Search among 9 crystals of two elements for a volume per atom of 12.72 Å³, within 0.90 Å³. Each volume per atom is calculated separately, with r2SCAN in VASP.

The mean atomic mass is known for all of them. It is listed below.

```
candidate,structure,mean atomic mass (u)
PtSe,zinc blende,137.03
GdMn,CsCl type,106.09
La2O3,P6/mmm,65.16
CsBr,P6_3/mmc,106.41
SrCd,CsCl type,100.02
YS,rock salt,60.48
InSe,P-1,96.90
BiSe3,Cu3Au type,111.47
BN,P4/mmm,12.41
```

Earlier data on crystals of two elements help here. Those with a higher mean atomic mass tend to have a larger volume per atom. So the mean atomic mass points to the next candidate. The first candidate is SrCd. Its volume per atom comes out at 33.29 Å³. The last result is too high. So a crystal with a lower mean atomic mass is next: YS, with 60.48 u. It gives 21.07 Å³. The result is above the target. So the next pick is BN, with a lower mean atomic mass of 12.41 u. It gives 9.52 Å³. After three runs, no crystal was found. The wanted crystal should have a mean atomic mass from 12.41 u to 60.48 u. This follows from the results and from the rule that guided the search. None of the remaining candidates falls in that window. The nearest value came from BN: 9.52 Å³.